Our question: which of 9 crystals of 5 elements has a bulk modulus of 46 GPa, within 2 GPa? We calculate the bulk modulus for one candidate at a time, with PET-OMat-S in UPET. Before we start, here is the mean nearest-neighbour distance of each candidate, taken from earlier calculations.

```
candidate      structure  mean nearest-neighbour distance (Å)
Zn2CdHgTe2Se2         Pc                                 2.58
Al5GaSb4AsP           Pm                                 2.54
Zn3HgTe2SeS           Cm                                 2.51
SrMnFeSbO6            R3                                 2.04
Ba4Y2ScGaSe10         Cm                                 2.78
MgZn2CdSeS3           Cm                                 2.42
AlGaIn2Se4S2          P1                                 2.51
Al3Ga3As2PN3        P31m                                 2.07
CaCu2SnSe3S           Cm                                 2.45
```

For crystals of 5 elements, past results show a trend. When the mean nearest-neighbour distance is larger, the bulk modulus is mostly lower. We let this guide the search.

1. First up: Al3Ga3As2PN3. We get a bulk modulus of 89 GPa.
2. Too high, so the next pick has a larger mean nearest-neighbour distance. That is CaCu2SnSe3S, at 2.45 Å, and it comes out at 49 GPa.
3. Above the target, so the next candidate should have a larger mean nearest-neighbour distance. Zn3HgTe2SeS, at 2.51 Å, gives 45 GPa.

So this is the crystal that matches the target of 46 GPa. The search ends.